Question: which biaxial strain in the (111) plane gives HfPtSi (half-Heusler) a strain normal to the plane of 1.3 %, within 0.1 %? It is answered by runs with PBEsol in Quantum ESPRESSO. The setting must be one of -1.5, -0.75, +0.75 and +1.5 %, as no other runs are possible.

To begin, +1.5 % is tried, giving -1.2 %. The value so far is too low. Since a crystal that is stretched in a plane usually gets thinner across it, the next setting is +0.75 %, which gives -0.6 %. From the last two runs, a linear estimate gives about -1.62 %. Of the settings available, -1.5 % is nearest: 1.3 %. This is within the tolerance, so the search ends here.